For ZnS (P6_3mc), the biaxial strain in the (10-10) plane giving a band gap of 2.18 eV, within 0.01 eV, was sought. The runs used PBE in FLEUR MaX-R8.1. Before these calculations, all structures had been relaxed with PBEsol. Runs were available for -0.8, 0, +0.8 and +1.6 %, and only for these.

The run at 0 % came first and yielded 2.27 eV.

The value was above the target. With one run only the direction was unknown, so −0.8 % was tried next, giving 2.29 eV.

The last step went the wrong way, so +1.6 %, on the other side, was run next. It gave 2.08 eV.

The straight line through the last two points crossed the target at about +0.46 %. At +0.8 %, the nearest setting, the result was 2.18 eV.

The search ended here, since the result was within the tolerance.